**Finding the pressure that gives CdBr2 (R-3m) the wanted minimum optical phonon frequency**

We look for the pressure at which CdBr2 (R-3m) has a minimum optical phonon frequency of 87.3 cm⁻¹, within 1.0 cm⁻¹, and run PBE+D3(BJ) calculations in VASP to find it. The workflow accepts only 0, 1, 2 and 4 GPa as settings, so the answer has to come from this list.

The first run, at 1 GPa, gives 80.6 cm⁻¹. Since the value is too low and one point gives no direction, we add a run at 0 GPa, which yields 75.8 cm⁻¹. The linear estimate from the last two runs points to about 2.4 GPa, so we run the nearest setting, 2 GPa, and get 84.7 cm⁻¹. The last step goes the right way but not far enough, so we continue to 4 GPa. It gives 91.9 cm⁻¹. We find no setting that hits 87.3 cm⁻¹. The results for 2 GPa and 4 GPa sit on either side of it, both outside the tolerance. Of the two, 2 GPa is closer, with 84.7 cm⁻¹. A straight line through both results crosses 87.3 cm⁻¹ near 2.7 GPa.